**Finding the biaxial strain in the (001) plane at which SrTiO3 (cubic perovskite) reaches a wanted density**

For SrTiO3 (cubic perovskite), we ask which biaxial strain in the (001) plane gives a density of 4.870 g/cm³, with a tolerance of 0.008 g/cm³, and answer it with PBE runs in VASP 6.6.1. Runs can be performed at 0, +0.8, +1.6 and +2.4 %, but not at any intermediate setting.

At 0 %, the first result is 4.977 g/cm³. So far the value is too high. We know that stretching a crystal usually lowers its density, so the search continues with +1.6 % and obtains 4.867 g/cm³. This lies within the tolerance, which completes the search. By interpolation, the setting for exactly 4.870 g/cm³ is close to +1.556 %.